The aim is a strain normal to the plane of 2.4 % for Nb2AlN (P6_3/mmc), within 0.2 %, and the setting to vary is the biaxial strain in the (10-10) plane. Each run is an HSE06 calculation in the unnamed plane-wave code. My calculations are limited to the following settings: -2.4, -1.2, +1.2 and +2.4 %.

To start, I take -1.2 % and get 1.1 %. The value so far is too low. Since a crystal that is stretched in a plane usually gets thinner across it, I move to -2.4 %, which gives 2.3 %. This is near enough to 2.4 %, and the search is finished.